Choosing the biaxial strain in the (001) plane for a desired mean nearest-neighbour distance in Sr2HfTiO6 (Amm2)

The mean nearest-neighbour distance of Sr2HfTiO6 (Amm2) depends on the biaxial strain in the (001) plane, and the task is to find the setting at which it equals 2.089 Å within 0.001 Å. All calculations use MACE-MPA-0 in MACE 0.3.16. Only the settings -0.75, 0, +0.75 and +1.5 % are available for the runs.

The search begins at 0 %, where the result is 2.085 Å.

So far the value is too low. Since stretching a crystal usually moves its atoms apart, the next setting should lie on the side that corrects this, and +1.5 % was chosen. It gave 2.093 Å.

Drawing a straight line through the last two runs places the target near +0.75 %. The closest setting that can be used is +0.75 %, and there the result is 2.089 Å.

The value now agrees with the target of 2.089 Å within the tolerance, and the search is complete after three runs.